Crystals of three elements: looking for a given band gap

This search goes through 13 crystals of three elements to find one with a band gap of 2.19 eV within 0.10 eV. Candidates are calculated one by one using PBE+D3 in VASP 6.6.1. Structure relaxation was done beforehand, using PBEsol. Before starting, here is the mean atomic mass of every candidate, taken as known.

```
candidate         mean atomic mass (u)
SnPI (Cm)                         92.2
Hg4Se3S (Cm)                     133.9
AlGa5N6 (P3m1)                    38.3
AlIn2Sb3 (Imm2)                  103.7
CuSiO3 (Cm)                       27.9
Be3CdO4 (Amm2)                    25.4
Na3CuO2 (Ibam)                    27.4
Ge2SiN4 (P2_1/m)                  32.8
GaPO4 (C222_1)                    27.4
Si2GeC (Pmn2_1)                   35.2
Cd4Se3S (Cm)                      89.8
MgZnO2 (Amm2)                     30.4
Li3InSe2 (Cmme)                   48.9
```

The choice is guided by what earlier results show for crystals of three elements: where the mean atomic mass is higher, the band gap is mostly smaller.

We start with SnPI, which gives 0.47 eV.

That is too low, so we move to a crystal with a lower mean atomic mass: AlGa5N6, at 38.3 u. It gives 2.18 eV.

With this result, the crystal we were after has been found.